To find the pressure at which HfPbSO2 (P4/mmm) had a minimum direct gap of 1.40 eV, within 0.01 eV, a series of PBE calculations was run in VASP. Runs could be performed only at 0, 2.5, 5, 7.5 and 10 GPa.

The first run, at 5 GPa, gave 1.48 eV. Too high a value had been obtained, and with only one run the direction was unclear. At 0 GPa, the second run gave 1.56 eV.

Drawing a straight line through the last two results placed the target near 10.0 GPa. The closest setting available was 10 GPa, and it gave 1.40 eV. The result lay within the tolerance of the target, so the search for 1.40 eV was complete after three runs.

Each run described above appears in the table below, ordered by when it was made.

| pressure (GPa) | minimum direct gap (eV) |
|---|---|
| 5 | 1.48 |
| 0 | 1.56 |
| 10 | 1.40 |